# Screening crystals of space group P3m1 for a chosen band gap

We are looking among 14 crystals of space group P3m1 for one with a band gap of 1.0 eV, give or take 0.1 eV. Each candidate is calculated separately with revPBE in Quantum ESPRESSO. We used structures already relaxed with PBE and did not relax them again.

The mean atomic mass of each candidate is already known and listed here.

```
candidate	mean atomic mass (u)
MgZn2Se3	65.3
Al3GaIn2N6	38.7
MgZn2O3	33.8
TaC	96.5
Na3Li3P2	19.0
Na3Li3Sb2	41.7
Zr2HfCN2	66.8
Si4GeSn	50.6
SiGe	50.4
Al6Sb2As3P	55.1
MgZn2Te3	89.6
GaInAs2	83.6
GaInN2	53.1
Ga3SbAs2	80.1
```

Earlier results for crystals of space group P3m1 show that those with a higher mean atomic mass mostly have a smaller band gap. We use this to choose the next candidate.

The first calculation, for GaInN2, gives a band gap of 0.3 eV. Too low. We move to a lower mean atomic mass and take MgZn2O3, with 33.8 u, which gives 1.5 eV. Drawing a line through the last two points, the target sits near a mean atomic mass of 41.8 u. Na3Li3Sb2 comes closest with 41.7 u and gives 1.0 eV. This is the crystal we were after, found after three runs.